I had 8 crystals that contain gallium and wanted one with a band gap of 0.24 eV, give or take 0.05 eV. Using PBEsol in Quantum ESPRESSO 7.5, I calculated the band gap for one candidate after another.

I started from the known mean atomic mass of each candidate:

| candidate | mean atomic mass (u) |
|---|---|
| Y2ScGaO6 (R3) | 38.85 |
| GaH2F (P4/mmm) | 22.68 |
| GaIn4N5 (R-3m) | 59.90 |
| Ga2InBi2Sb (P3m1) | 132.33 |
| AlGaSeS2 (Cm) | 47.96 |
| GaAuTeSe (P3m1) | 118.32 |
| Al5GaSb3As3 (P3m1) | 66.22 |
| Sc3GaIn2N6 (P2/m) | 43.19 |

For crystals that contain gallium, earlier results show a clear tendency: a higher mean atomic mass mostly comes with a smaller band gap. I let this guide the choice.

First up is Al5GaSb3As3, with a band gap of 0.00 eV. The value is too low, so the next candidate has a lower mean atomic mass: GaIn4N5, at 59.90 u, giving 0.26 eV. With this, the search is over: this crystal is the one I was after.